# A search among crystals with the zinc-blende structure for a chosen isotopically pure lattice thermal conductivity at 300 K

Which of 8 crystals with the zinc-blende structure has an isotopically pure lattice thermal conductivity at 300 K of 42 W/(m K), within 4 W/(m K)? The isotopically pure lattice thermal conductivity at 300 K is calculated for one candidate at a time, with PET-MAD-S 1.6+D3(BJ) in UPET 0.3.1.

Below is the transverse speed of sound of each candidate, taken from earlier calculations.

| candidate | transverse speed of sound (km/s) |
|---|---|
| AlSb | 2.487 |
| AlP | 4.503 |
| CdTe | 1.359 |
| SiC | 7.318 |
| CdSe | 1.613 |
| AlAs | 3.269 |
| ZnO | 2.573 |
| InP | 2.492 |

Among crystals with the zinc-blende structure, a higher transverse speed of sound mostly goes with a higher isotopically pure lattice thermal conductivity at 300 K. Earlier results show this. We use it to pick the next candidate.

We start with CdSe. The result is 9 W/(m K). Too low. We move to a higher transverse speed of sound and pick AlSb (2.487 km/s). The result is 44 W/(m K). That is close enough to 42 W/(m K). The search ends after two runs.